I search for the biaxial strain in the (0001) plane that gives Zr3Mo2N5 (R-3m) a mean nearest-neighbour distance of 2.2021 Å (tolerance 0.0008 Å), calculating with PET-MAD-S 1.6 in UPET. Runs are possible at -1.5, -1, -0.5 and 0 % only, so I have to work with those points.

Run 1, at 0 %, gives 2.2132 Å. Stretching a crystal usually moves its atoms apart. With the current value too high, that points me to -1 %, and the run there gives 2.2045 Å.

From a straight line through the last two runs the target should lie at about -1.28 %. At -1.5 %, the closest I can use, I get 2.2003 Å. Between -1.5 % and -1 % there is no further setting to try. Their results bracket 2.2021 Å, but neither falls within the tolerance. I note -1.5 % as the closest, with 2.2003 Å, and a linear estimate of about -1.29 % for where 2.2021 Å would be reached.